**Search over thickness of a hydrogen-capped film with (10-10) faces for a target ionisation energy of SiGe (wurtzite)**

To find the thickness of a hydrogen-capped film with (10-10) faces giving SiGe (wurtzite) an ionisation energy of 4.237 eV (tolerance 0.010 eV), a series of PBEsol calculations was run in VASP. Settings other than 6.8, 10.1, 13.5 and 16.9 Å cannot be run.

A first calculation at 6.8 Å yields 4.510 eV. Starting from an end setting gave a result that is too high. The search therefore proceeds in the one direction left open, to 10.1 Å, where the result is 4.361 eV.

The change was in the right direction but too small. A run further on, at 13.5 Å, yields 4.282 eV. The last step went in the right direction but not far enough, so the next run is at 16.9 Å. It gives 4.236 eV. The result is within the tolerance, so no further runs are needed. Total: four runs.

The following table lists all runs in chronological order.

| thickness (Å) | ionisation energy (eV) |
|---|---|
| 6.8 | 4.510 |
| 10.1 | 4.361 |
| 13.5 | 4.282 |
| 16.9 | 4.236 |